### Screening sheets that contain indium for a chosen value of the band gap

Calculations with LDA in CP2K are used, one candidate at a time, to find which of 11 sheets that contain indium has a band gap of 0.96 eV to within 0.08 eV. Listed in the following table is the mean nearest-neighbour distance of each candidate, as obtained in earlier calculations.

| candidate | form | mean nearest-neighbour distance (Å) |
|---|---|---|
| InSbTe3 | 2 layers | 2.956 |
| InS | single layer | 2.500 |
| In4TeSeS2 | single layer | 2.560 |
| GaIn2S3 | single layer | 2.371 |
| In3Te4 | 2 layers | 2.911 |
| GaIn3Te4 | single layer | 2.697 |
| GaInS2 | 3 layers | 2.413 |
| InBCO | single layer | 1.873 |
| In2Se3 | single layer | 2.684 |
| In2Sb2Te3Se3 | single layer | 2.784 |
| InSe | parallel, Se over a hollow | 2.626 |

Earlier results for sheets that contain indium show that those with a larger mean nearest-neighbour distance mostly have a smaller band gap. This guides the choice among the candidates.

For In2Se3, the first candidate, the band gap comes out as 0.32 eV. The result is too low, so the next candidate should have a smaller mean nearest-neighbour distance: GaInS2, at 2.413 Å, which gives 1.01 eV. This crystal is therefore the one that was sought.